For RbMnCuS2 (I-4m2), we look for the biaxial strain in the (100) plane that brings the volume per atom to 19.876 Å³, allowing a deviation of 0.030 Å³, and we do so by running PBEsol calculations in GPAW. Here the choice is limited: a run can be performed at -1, -0.5, 0, +0.5 and +1 %, and at no other setting.

The search opens with a run at +0.5 %, which gives 20.336 Å³.

We know that stretching a crystal usually gives it more volume. With the current value too high, this points us toward -0.5 %, and the run there gives 20.029 Å³.

A straight line through the last two runs reaches the target at about -1.00 %. The nearest available setting is -1 %, which gives 19.877 Å³.

Since this is within the tolerance of the target, the search ends at this point.